Among 9 crystals of space group Cm, I looked for one with a shear modulus of 10.4 GPa, give or take 2.0 GPa. Each candidate was calculated separately with PET-OMat-S in UPET.

For each candidate, the volume per atom is already available from earlier calculations:

```
candidate     volume per atom (Å³)
Si2Ge3Sn5                   29.132
Ga4In2AsN5                  14.839
MgZn2CdSe3S                 25.043
Sr3Zr3Co2Ni2                23.761
Y2AlGaP4                    25.820
Ti4TeSe2S5                  21.645
KBaAl2Au2                   26.861
ScAl3In2N6                  12.957
Mn2TeS                      26.722
```

The earlier results for crystals of space group Cm point to a trend: a larger volume per atom mostly goes along with a lower shear modulus. That's what guides the choice here. I started with MgZn2CdSe3S, which gives 21.0 GPa. That's above the target. Next is Mn2TeS, whose volume per atom is larger at 26.722 Å³, and it gives 10.8 GPa. It's within the tolerance, so this is the one. Total: two runs.